## The biaxial strain in the (001) plane at which MgZnSe2 (P-4m2) reaches a given volume per atom

The question here is what biaxial strain in the (001) plane brings the volume per atom of MgZnSe2 (P-4m2) to 23.762 Å³, within 0.020 Å³. Runs with LDA in VASP are used to find it. Calculations exist at 0, +0.75, +1.5 and +2.25 %. Settings in between were not run.

The first setting tried is +2.25 %, and the result is 23.856 Å³. Because stretching a crystal usually gives it more volume, a value that is too high tells us which side to search next. The next setting is +0.75 %, with a result of 23.634 Å³. A linear estimate from the last two runs gives about +1.61 %. The next run is therefore at +1.5 %, the nearest available setting, and the result is 23.750 Å³. Since this falls within the tolerance, the search is complete.